It is to be determined at which pressure a mean nearest-neighbour distance of 2.76 Å ± 0.01 Å is obtained for K3InCl6 (Fm-3m). PBEsol calculations are run in VASP for this. Runs can be performed at the following settings only: 0, 1.5, 3 and 4.5 GPa.

The search is started at 0 GPa, where 2.80 Å results. It is known that pressure usually brings the atoms closer together. With the current value too high, the search was therefore moved to 3 GPa, which gave 2.73 Å. About 1.7 GPa is obtained as a linear estimate from the last two runs. 1.5 GPa is the nearest setting available, and 2.76 Å is found there. The target of 2.76 Å is reached within the tolerance. No further settings were tried.